Control of in-plane stress in Si7Sn9 (P3m1) by biaxial strain in the (0001) plane

Problem: determine the biaxial strain in the (0001) plane that gives Si7Sn9 (P3m1) an in-plane stress of 1.38 GPa ± 0.20 GPa. Method: r2SCAN, as run in VASP. Only the settings -1.5, -0.75, +0.75 and +1.5 % can be computed.

At +1.5 %, the starting point, the result is 1.69 GPa. Result so far: too high. Physical basis for the next step: more stretching needs more tensile stress. Next setting: -0.75 %, giving -0.95 GPa. The results at -0.75 % and +1.5 % bracket the target. A run at +0.75 %, between them, gives 0.87 GPa. The search ends without a match. Between the neighbouring settings +0.75 % and +1.5 % the result passes the target of 1.38 GPa, yet both results lie outside the tolerance. +1.5 % comes closest, at 1.69 GPa. Linear interpolation puts the target at about +1.22 %.